Matching a target maximum zone-centre phonon frequency without LO shift within a set of crystals of space group I4/mcm

The question is which of 8 crystals of space group I4/mcm has a maximum zone-centre phonon frequency without LO shift of 577.47 cm⁻¹, within 40.00 cm⁻¹. The maximum zone-centre phonon frequency without LO shift is calculated for one candidate at a time with PBEsol in CP2K. The mean nearest-neighbour distance values below come from earlier calculations, one for each candidate.

```
candidate  mean nearest-neighbour distance (Å)
AlInO3                                  1.9469
KHBr2                                   2.1376
TlAgI2                                  3.0363
SrPbO3                                  2.2816
Li2Au                                   2.6767
KPb2Br5                                 3.0621
BaZrO3                                  2.2710
KHCl2                                   1.9804
```

In crystals of space group I4/mcm, the mean nearest-neighbour distance and maximum zone-centre phonon frequency without LO shift have tended to move in opposite directions in earlier results: a larger mean nearest-neighbour distance mostly means a lower maximum zone-centre phonon frequency without LO shift. That guides the search.

For the first calculation I took AlInO3. The result is 863.01 cm⁻¹. The value is above the target. A crystal with a larger mean nearest-neighbour distance is needed, so I took BaZrO3 (mean nearest-neighbour distance of 2.2710 Å), and it gives 790.90 cm⁻¹. That is too high, so the next candidate should have a larger mean nearest-neighbour distance: Li2Au, with 2.6767 Å. It gives 371.91 cm⁻¹. The value is below the target. A crystal with a smaller mean nearest-neighbour distance is needed, so I took SrPbO3 (mean nearest-neighbour distance of 2.2816 Å), and it gives 601.29 cm⁻¹. That is within tolerance, so this crystal is the answer to the search.